The aim is to find the biaxial strain in the (110) plane at which the mean nearest-neighbour distance of Ta (bcc) reaches 2.830 Å, within 0.003 Å. Calculations with PET-OMat-S in UPET 0.3.1 are used. Results can be obtained for 0, +1.5, +3 and +4.5 %, but not for intermediate or other settings.

The first run, at 0 %, gives 2.873 Å.

With the value of the first run too high at the extreme setting, the search can proceed in one direction only. It continues with +1.5 %, giving 2.849 Å.

Fitting a straight line to the last two runs puts the target near +2.7 %. At +3 %, the nearest available setting, the result is 2.832 Å.

With the target of 2.830 Å met within tolerance, no further run is needed. The search took three runs.